# Selecting a crystal by density from crystals of space group Cm

Among 16 crystals of space group Cm, we look for one whose density equals 5.8 g/cm³, within 0.2 g/cm³, calculating one candidate after another with PBE in Quantum ESPRESSO 7.5. The following table gives the mean atomic mass of the candidates, known before the search.

\begin{tabular}{lr}
\hline
candidate & mean atomic mass (u) \\
\hline
Y2Sc3InN6 & 43 \\
LiAgN2O4 & 26 \\
Ta3WC2N2 & 97 \\
FeCo2NiB2 & 42 \\
HfTi5CN5 & 42 \\
Ti2Nb3VN6 & 42 \\
Y2Sc3AlN6 & 35 \\
AlGaO3 & 29 \\
Al2Ga2InAsP4 & 51 \\
AlIn3N4 & 53 \\
Y2GaBN4 & 39 \\
Y2Sc3GaN6 & 39 \\
CdSiO3 & 38 \\
Zn2Cd3Se3S2 & 77 \\
TaNb2P2C & 73 \\
In3PN2 & 67 \\
\hline
\end{tabular}

For crystals of space group Cm, earlier results indicate that the mean atomic mass and the density mostly rise together. The search therefore picks candidates by their mean atomic mass.

1. A calculation on Y2GaBN4 opens the search and returns 4.0 g/cm³.
2. Too low, so we turn to Al2Ga2InAsP4, whose mean atomic mass of 51 u is higher. It gives 3.8 g/cm³.
3. With Al2Ga2InAsP4, the result moves the wrong way despite the rule of thumb. Other factors besides the mean atomic mass matter, and the search goes on. To bring the result up toward the target, we choose a higher mean atomic mass: In3PN2 with 67 u, giving 5.8 g/cm³.

That identifies the crystal in question, which ends the search after three runs.